Using LAMMPS with MEAM, we search for the biaxial strain in the (100) plane at which the density of MnFeNi6 (P4/mmm) comes to 8.46 g/cm³ within 0.01 g/cm³. Runs are only possible at the following settings: 0, +0.5, +1 and +1.5 %.

A first calculation at 0 % yields 8.53 g/cm³. It is well established that stretching a crystal usually lowers its density. With the current value too high, the sensible next choice is +1 %, and it yields 8.46 g/cm³. The result falls within the tolerance, which completes the search in two runs.